Goal: a mean nearest-neighbour distance of 2.4516 Å for MoSeS (P-3m1), within 0.0010 Å, by choice of biaxial strain in the (0001) plane. The runs are done with PBE+D3(BJ) in GPAW 26.7.0. The choice of settings is limited to 0, +1.2, +2.4 and +3.6 %.

The search begins at 0 %, with a result of 2.4437 Å. The value so far is too low. Since stretching a crystal usually moves its atoms apart, the next run uses +1.2 %. It gives 2.4522 Å. The deviation from the target of 2.4516 Å is within the tolerance, so no further runs are needed. Interpolated between the runs, 2.4516 Å corresponds to about +1.12 %.